# Tuning the mean nearest-neighbour distance of LaCl3 (P6_3/m) by share of Cl replaced by Br

This section records a search for the share of Cl replaced by Br at which the mean nearest-neighbour distance of LaCl3 (P6_3/m) equals 3.06 Å to within 0.01 Å. All runs used PBEsol in the unnamed code. Calculations are possible at 0, 16.7, 66.7, 83.3 and 100 % only, and at no other setting.

A first calculation at 83.3 % gives 3.02 Å. Too low, but from one run alone I could not tell which way to move. A second run at 100 % gives 3.06 Å. With this result the search is finished, after two runs in total.